This page records a search among 10 crystals of space group I4_1/amd for a formation energy of −1.221 eV/atom, with a tolerance of 0.100 eV/atom. Each candidate is calculated in turn with SevenNet-0 in SevenNet.

Earlier calculations provide the volume per atom for every candidate, shown here.

| candidate | volume per atom (Å³) |
|---|---|
| MnPbSe2 | 24.7 |
| SnO2 | 14.2 |
| ZrSnO4 | 13.7 |
| ZrO2 | 14.9 |
| ZrSiO4 | 11.3 |
| MgZnF4 | 10.6 |
| WB | 10.6 |
| SrSi2 | 23.2 |
| MnCdSe2 | 21.9 |
| DyAgO2 | 14.7 |

Among crystals of space group I4_1/amd, a larger volume per atom has mostly gone with a higher formation energy in earlier results. We use this to choose the next candidate.

We start with SrSi2, which gives −0.387 eV/atom.

This is above the target, so we move to a crystal with a smaller volume per atom, namely MnCdSe2 (21.9 Å³), which gives −0.426 eV/atom.

Too high, then, so we look for a smaller volume per atom and pick ZrO2 (14.9 Å³). The result is −3.358 eV/atom.

The results gathered so far, together with the search rule, narrow the volume per atom of the wanted crystal to between 14.9 Å³ and 21.9 Å³. As there are no untried candidates in that range, the search ends here. The closest we got was MnCdSe2's value of −0.426 eV/atom.